Out of 11 crystals that contain titanium, I looked for one with an elastic constant C44 of 74.89 GPa, within 5.00 GPa. Each candidate was calculated in turn using PET-MAD-S 1.6 in UPET.

The formation energy of each candidate is already known from earlier calculations and is listed in the table below.

| candidate | structure | formation energy (eV/atom) |
|---|---|---|
| TiTaZnPt | P4mm | -0.3405 |
| TiNb2MoN4 | P3m1 | -1.1975 |
| Zr2TiSi2 | P4/mbm | -0.9232 |
| Zr2TiIn | P4/mmm | -0.1777 |
| Ti2VCN2 | P3m1 | -1.4947 |
| TiNbSi2 | R-3m | -0.3918 |
| Ti3Al2Mo3C4 | P-3m1 | -0.5738 |
| TiNb2CN2 | I4/mmm | -1.2378 |
| Ti3Al2WC2 | P3m1 | -0.6712 |
| Ti3CN2 | P-3m1 | -1.7123 |
| TiWN | P4/nmm | -0.3785 |

In earlier results for crystals that contain titanium, the formation energy and the elastic constant C44 mostly move in opposite directions, with a higher formation energy going with a lower elastic constant C44, and this guided the choice.

First, TiTaZnPt was calculated, and the result is 46.03 GPa. As this is too low, a crystal with a lower formation energy was needed, and Ti3Al2WC2, at -0.6712 eV/atom, gives 130.55 GPa. Based on a straight line through the last two results, the formation energy needed is about -0.4534 eV/atom. The closest remaining candidate is TiNbSi2 (-0.3918 eV/atom), giving 108.35 GPa. The value is above the target, so the next candidate has a higher formation energy. This is TiWN (-0.3785 eV/atom), which gives 102.69 GPa. The closest result obtained was 102.69 GPa, for TiWN. According to the trend in the results and the guiding rule, a formation energy between -0.3785 eV/atom and -0.3405 eV/atom would be needed, but no candidate left to try had a value in that range, and so the search was brought to an end at this point.